Target: a minimum direct gap of 3.2 eV, within 0.1 eV, among 8 crystals of space group R3m. Candidates were calculated one by one with r2SCAN in VASP.

From earlier calculations, the candidates have the following mean nearest-neighbour distances:

```
candidate   mean nearest-neighbour distance (Å)
AlGa3InSb5                                 2.67
Al2O3                                      1.86
ZrTiPb2O6                                  2.06
CdPb4Te4S                                  3.12
ZnAlSbS                                    2.42
Si2GeN4                                    1.84
Y2Sc2InN5                                  2.33
AlCdSbS                                    2.46
```

Among earlier results for crystals of space group R3m, those with a larger mean nearest-neighbour distance mostly have a smaller minimum direct gap, which guides the choice here.

We began with ZnAlSbS, which gives 0.2 eV.

Since the value falls short, we chose Si2GeN4, with a smaller mean nearest-neighbour distance of 1.84 Å, and obtained 3.2 eV.

This crystal matches the target of 3.2 eV, and the search stops.